**GeBiSbTe4 (I-4m2): density against pressure**

At what pressure does the density of GeBiSbTe4 (I-4m2) equal 6.54 g/cm³ to within 0.02 g/cm³? This is determined by PW91 calculations in SIESTA. The set of permitted settings is restricted to 0, 0.5, 1 and 2 GPa.

Run 1: at 0 GPa, result 6.37 g/cm³. The current result is too low, and pressure raises the density. The search therefore moves to 1 GPa. Result: 6.53 g/cm³. The deviation from 6.54 g/cm³ is within the tolerance. The search is complete after two runs.